We searched 11 films with (11-20) faces for an electron affinity of 3.300 eV within 0.050 eV, calculating one candidate at a time with AM05 in SIESTA. The geometries come from an earlier PBE relaxation. Each candidate's band gap, from earlier calculations:

```json
[
  {"candidate": "ZnCd2Te3(11-20)", "crystal structure": "P3m1", "film": "9.1 Å", "band gap (eV)": 1.629},
  {"candidate": "MgCdSe2(11-20)", "crystal structure": "P3m1", "film": "4.3 Å", "band gap (eV)": 2.846},
  {"candidate": "Si(11-20)", "crystal structure": "R-3", "film": "16.5 Å, H-capped", "band gap (eV)": 0.238},
  {"candidate": "AlH3(11-20)", "crystal structure": "R-3c", "film": "6.7 Å", "band gap (eV)": 2.023},
  {"candidate": "Al2Ga3Sb5(11-20)", "crystal structure": "R3m", "film": "8.8 Å", "band gap (eV)": 0.785},
  {"candidate": "Al2In3P5(11-20)", "crystal structure": "R3m", "film": "6.1 Å", "band gap (eV)": 0.676},
  {"candidate": "Ga3SbAs2(11-20)", "crystal structure": "P3m1", "film": "8.4 Å", "band gap (eV)": 0.974},
  {"candidate": "In3As2P(11-20)", "crystal structure": "P3m1", "film": "4.3 Å", "band gap (eV)": 1.766},
  {"candidate": "Al2GaP3(11-20)", "crystal structure": "P3m1", "film": "5.8 Å", "band gap (eV)": 0.404},
  {"candidate": "Mg4CdSe5(11-20)", "crystal structure": "R3m", "film": "6.4 Å", "band gap (eV)": 2.418},
  {"candidate": "AlInAs2(11-20)", "crystal structure": "R3m", "film": "8.4 Å", "band gap (eV)": 1.303}
]
```

For films with (11-20) faces, earlier results mostly pair a larger band gap with a smaller electron affinity, and this guides the search.

The search begins with Al2GaP3(11-20), at 4.941 eV.

Above the target, hence Mg4CdSe5(11-20) next, whose band gap of 2.418 eV is larger. Result: 3.280 eV.

That is within tolerance. This crystal is the one looked for, and the search ends.